Target: a band gap of 1.755 eV for LuNbO4 (P-4m2), within 0.005 eV. The setting varied is pressure, and each run uses r2SCAN in GPAW. The available settings are limited to 0, 2.5, 5, 7.5 and 10 GPa.

At 0 GPa, the first result is 1.770 eV. The first run used a setting at one end of the available range, and its value was too high. Only settings on one side therefore remain, and the next is 5 GPa, which gives 1.723 eV. The straight line through the two most recent runs meets the target at about 1.6 GPa. At 2.5 GPa, the nearest setting, the result is 1.746 eV. No setting meets the target. 0 GPa and 2.5 GPa are neighbours, and 1.755 eV lies between their results, but neither is within the tolerance. The closest is 2.5 GPa, at 1.746 eV. A straight line between the two reaches 1.755 eV at about 1.6 GPa.